This section searches 14 crystals of space group Cm for a bulk modulus of 167.7 GPa within 10.0 GPa, calculating one candidate after another with PET-OMat-S in UPET 0.3.1.

For each candidate, the volume per atom is available from earlier calculations. The values are these:

```
candidate     volume per atom (Å³)
Ga3In3Sb5As                   32.0
Mg6Te4SeS                     24.2
Si21GeSn2                     21.6
Al5In3P4N4                    16.9
Zn2Pb3Se2S3                   28.1
Nb3VC2N2                      10.9
Bi2Sb2Te3Se3                  33.5
CrW2MoN4                       9.7
YScGaN3                       12.3
Al3Ga3P2N4                    13.8
ZrHf2Ti2N5                    11.0
Hf2TaNb2CN4                   11.4
Pb4Se3S5                      28.3
Co2NiRu                       11.6
```

Among crystals of space group Cm, a larger volume per atom has in earlier results mostly gone with a lower bulk modulus. The choice of candidates follows this rule.

1. Al5In3P4N4 is calculated first. Its bulk modulus is 101.8 GPa.
2. The result falls short of the target. The next candidate has a smaller volume per atom: Co2NiRu (11.6 Å³), giving 170.8 GPa.

Co2NiRu meets the target with 170.8 GPa.